## Finding the share of Si replaced by Al that gives Si4GeC3 (P-43m) a target lattice parameter a

Which share of Si replaced by Al gives Si4GeC3 (P-43m) a lattice parameter a of 4.694 Å, within 0.002 Å? We address this with PBE calculations in VASP. Calculations are available only at 0, 6.25, 12.5 and 25 %.

The first run, at 25 %, gives 4.720 Å. The first run used a setting at one end of the range and gave a value that is too high. Only settings on one side remain. The next run therefore uses 12.5 %, which gives 4.704 Å. A straight line through the last two runs reaches the target near 4.7 %. The nearest available setting is 6.25 %. It gives 4.695 Å. With this result inside the tolerance, the search stops.